**Crystals that contain carbon screened for a target electron–phonon coupling constant**

One candidate at a time, PBEsol calculations in the unnamed plane-wave code are used to find which of 14 crystals that contain carbon reaches an electron–phonon coupling constant of 0.66, to within 0.02. Values of Drude plasma energy for the candidates are known from earlier calculations and are given in the following table.

\begin{tabular}{lrr}
\hline
candidate & structure & Drude plasma energy (eV) \\
\hline
Hf2CN & P4/mmm & 6.5 \\
TiNb2C3 & P-3m1 & 6.2 \\
Ta2NbVC2 & P3m1 & 2.5 \\
NbWC2 & P-6m2 & 4.5 \\
HfWC2 & P-3m1 & 4.0 \\
Hf2TiC2N & P3m1 & 5.0 \\
TiTaC2 & P-4m2 & 4.7 \\
TiW2CN2 & P-6m2 & 2.6 \\
Hf2CN & R3m & 4.3 \\
TiWC2 & P-4m2 & 4.8 \\
Sc2C & R-3m & 2.3 \\
ZrNb2C3 & P-3m1 & 5.5 \\
HfTa2C3 & I4/mmm & 6.8 \\
ZrTiC2 & P4/mmm & 3.4 \\
\hline
\end{tabular}

In earlier results for crystals that contain carbon, the electron–phonon coupling constant is mostly larger where the Drude plasma energy is higher. This was taken as a guide for the search among crystals that contain carbon.

First run, TiW2CN2: electron–phonon coupling constant 0.13. Below target, hence a candidate with a higher Drude plasma energy: TiNb2C3 (Drude plasma energy 6.2 eV) gives 0.61. The target corresponds, by a straight line through the two latest results, to a Drude plasma energy of about 6.6 eV. Hf2CN (P4/mmm) is closest at 6.5 eV. It gives 0.43. Hf2CN (P4/mmm) does not follow the rule of thumb: its result moved away from the target. Factors besides the Drude plasma energy matter. Search continued. To raise the value, HfTa2C3 is calculated (Drude plasma energy 6.8 eV, higher): 0.67. This crystal is the one sought, and the search ends here.